**Finding the biaxial strain in the (001) plane that gives Na4Ag4Te2SeS (I4mm) a target mean nearest-neighbour distance**

Which biaxial strain in the (001) plane brings the mean nearest-neighbour distance of Na4Ag4Te2SeS (I4mm) to 2.8213 Å, within 0.0004 Å? Calculations with PBEsol in VASP can answer this. Runs are possible at 0, +1.2, +2.4 and +3.6 % and at no other settings.

At 0 %, the calculation gives 2.8299 Å.

With the first run at the end of the available range giving a value that is too high, all remaining settings lie on one side of it. Of these, +2.4 % is tried next and gives 2.8251 Å.

Linearly, the target would be reached at about +4.3 %. The nearest setting available is +3.6 %, and it yields 2.8213 Å.

This meets the target within the tolerance. The search is complete after three runs.